This search looks for the share of K replaced by Cs that brings the mean nearest-neighbour distance of K3TeH (Pm-3m) to 2.85 Å, with a tolerance of 0.01 Å, using PBE+D3(BJ) calculations run in CP2K 2026.2. The available settings for this search are 0, 33.3, 66.7 and 83.3 %, so the answer has to be taken from these alone.

We begin at 66.7 %, which yields 3.08 Å. The first value is too high. A run at 83.3 % is needed to establish the direction, and it gives 3.09 Å. Since the step increased the distance to the target, the next setting is 33.3 %, on the other side. It gives 2.98 Å. The last step went the right way but not far enough, so the next run is at 0 %, further on. It gives 2.86 Å. Since this matches the target of 2.85 Å within the tolerance, no further runs are needed.